In this exercise I search 8 crystals of space group Pm that contain selenium for a formation energy of -0.4714 eV/atom, within 0.0100 eV/atom, calculating one candidate at a time with LDA in CP2K 2026.2. For each candidate I already have the mean atomic mass, shown in the table below.

```
candidate    mean atomic mass (u)
Ga8Se7S                      71.4
AlInTeSe                     87.1
Ge6Sn2TeSe7                  84.6
Al8Se7S                      50.0
Hg4Te2SeS                   146.1
Hg6Sn2TeSe7                 132.6
In8Se7S                      94.0
Sn6Te2Se3S                  103.0
```

To pick candidates, I rely on what earlier results show for crystals of space group Pm that contain selenium: those with a higher mean atomic mass mostly have a higher formation energy.

I start with Hg4Te2SeS. The calculation gives -0.1781 eV/atom. Too high. The next candidate should have a lower mean atomic mass, so I pick Sn6Te2Se3S (103.0 u), which gives -0.3434 eV/atom. A straight line through the last two results puts the target at a mean atomic mass of about 69.6 u. Of the candidates left, Ga8Se7S comes nearest (71.4 u), and it gives -0.5896 eV/atom. I draw a straight line through the last two points and read off a mean atomic mass of about 86.6 u. Among those left, AlInTeSe (87.1 u) is nearest, and I get -0.4669 eV/atom. It matches the target of -0.4714 eV/atom within the tolerance, so this is the crystal I was looking for.